Which of 14 sheets that contain tantalum has a density of states near the Fermi level of 0.54 states/eV per atom, within 0.02 states/eV per atom? We calculate the density of states near the Fermi level for one candidate at a time, with PBEsol in CP2K.

The table below shows the mean nearest-neighbour distance for each candidate, taken from earlier calculations.

```
candidate,mean nearest-neighbour distance (Å)
TaWTe4,2.754
Ta3Se4S2,2.512
TaWSe4,2.553
TaNb2Se6,2.580
TiTaSe2S2,2.479
TaNb2O6,1.994
TaMo3Se8,2.540
TaIN,2.338
TaSnSe2S2,2.532
TaNb2S6,2.445
TaMoTe4,2.783
TaNb2Te6,2.785
TaMo3S8,2.404
TaSe2,2.596
```

Earlier data on sheets that contain tantalum show a trend. Those with a larger mean nearest-neighbour distance mostly also have a higher density of states near the Fermi level. We let this trend guide the search. Candidate one is TaMo3Se8. The calculation gives 0.44 states/eV per atom. We need a higher value, so we move to a larger mean nearest-neighbour distance. TaSe2 has 2.596 Å and gives 0.79 states/eV per atom. A straight line through the two latest results points to a mean nearest-neighbour distance near 2.556 Å. The remaining candidate closest to this is TaWSe4 (2.553 Å). The calculation yields 0.55 states/eV per atom. This is within the tolerance of the target, and the search stops after three runs.